# A target estimated Vickers hardness among crystals that contain nitrogen

Which of 10 crystals that contain nitrogen has an estimated Vickers hardness of 7.1 GPa, within 1.0 GPa, is settled here by calculating the candidates one after another with PBE+D3(BJ) in CP2K 2026.2. For each candidate, the mean nearest-neighbour distance is already known from earlier calculations and is given in the following table.

| candidate | mean nearest-neighbour distance (Å) |
|---|---|
| B2PN (P-4m2) | 1.7295 |
| In2PN (P-4m2) | 2.3139 |
| Sn3N4 (P6_3/m) | 2.0453 |
| InAlN2 (P-4m2) | 1.9817 |
| Al3As2N (I-4m2) | 2.2127 |
| InN (wurtzite) | 2.1779 |
| In3As2N (I-4m2) | 2.4515 |
| AlN (zinc blende) | 1.8899 |
| B4PN3 (P-43m) | 1.6610 |
| Al2PN (P-4m2) | 2.0566 |

Among crystals that contain nitrogen, a larger mean nearest-neighbour distance has mostly gone with a lower estimated Vickers hardness in earlier results, and the choice of candidates follows this.

First, B4PN3 is calculated, giving an estimated Vickers hardness of 41.1 GPa. Since the value is too high, a crystal with a larger mean nearest-neighbour distance is chosen next. This is In2PN, with 2.3139 Å, and it gives 5.2 GPa. Drawing a straight line through the last two results places the target near a mean nearest-neighbour distance of 2.2793 Å. The closest remaining candidate is Al3As2N, with 2.2127 Å, which yields 7.3 GPa. This crystal is therefore the one that was sought.